Search over 15 crystals that contain niobium. Target mean nearest-neighbour distance: 2.35 Å within 0.02 Å. Each candidate is a separate PET-OMat-S calculation in UPET. Candidates and their known mean atomic mass:

| candidate | mean atomic mass (u) |
|---|---|
| Nb3CrC2 (Cm) | 59 |
| NbMoSi (P-62m) | 72 |
| Hf3NbSi8 (C222) | 71 |
| Hf2TaNbC2N2 (R3m) | 85 |
| NbV3Si4 (Pmmm) | 45 |
| Nb2N (CdI2 type) | 67 |
| TiNbCo2Si2 (P2_1/m) | 52 |
| TiNb2NiCu6 (P4mm) | 67 |
| SrLi2Nb2O7 (I4/mmm) | 33 |
| NbVO4 (C2/c) | 35 |
| Ta2Nb2VC5 (Imm2) | 66 |
| Nb2VSi5Ge (I4mm) | 50 |
| KNbF6 (P4_2/mcm) | 31 |
| Nb3Ir (Pm-3n) | 118 |
| NbWSi4 (Amm2) | 65 |

Guide for this search: among crystals that contain niobium, those with a higher mean atomic mass mostly have a larger mean nearest-neighbour distance. This comes from earlier results.

First: KNbF6. Result: 2.03 Å.

Too low. So the next pick has a higher mean atomic mass. Nb3CrC2, with 59 u, gives 2.10 Å.

That is too low. Next comes a crystal with a higher mean atomic mass: Hf2TaNbC2N2, at 85 u. It gives 2.24 Å.

The value is too low, so the search moves to a higher mean atomic mass. Nb3Ir has 118 u, and its result is 2.66 Å.

Search ended without a match. From the results so far and the search rule, the wanted crystal should have a mean atomic mass between 85 u and 118 u. No untried candidate has a mean atomic mass in that range. Closest result: Hf2TaNbC2N2, at 2.24 Å.